# Crystals that contain lutetium screened by maximum zone-centre phonon frequency without LO shift

This experiment searches 13 crystals that contain lutetium for a maximum zone-centre phonon frequency without LO shift of 617 cm⁻¹, with a tolerance of 20 cm⁻¹. The maximum zone-centre phonon frequency without LO shift of each candidate is obtained separately with SevenNet-l3i5 in SevenNet.

For each candidate, the volume per atom is already available from previous calculations, as follows.

| candidate | volume per atom (Å³) |
|---|---|
| LuAl2GaO6 (R3) | 10.18 |
| LaLuO3 (P3m1) | 14.74 |
| Lu2AlGaO6 (Cm) | 12.03 |
| LuScTa2O8 (P2) | 12.34 |
| LuAl2BiO6 (P4/mmm) | 10.42 |
| LuGaO3 (C2/m) | 12.33 |
| LaLuSO2 (P3m1) | 21.56 |
| Cs3LuBr6 (Fm-3m) | 46.76 |
| LuAl2GaO6 (P4/mmm) | 9.82 |
| Lu2TaPO8 (Cm) | 11.46 |
| Lu2GaInO6 (R3) | 12.60 |
| LuTeF (R-3m) | 23.54 |
| LuCrO3 (Pnma) | 10.96 |

Within crystals that contain lutetium, the volume per atom and the maximum zone-centre phonon frequency without LO shift have so far tended to move in opposite directions, those with a larger volume per atom mostly having a lower maximum zone-centre phonon frequency without LO shift. This informs the selection.

Candidate 1: LuTeF. Result: 418 cm⁻¹.

This is too low, so a crystal with a smaller volume per atom is taken next: Lu2GaInO6, with 12.60 Å³. It gives 604 cm⁻¹.

This crystal meets the target of 617 cm⁻¹, which concludes the search after two runs.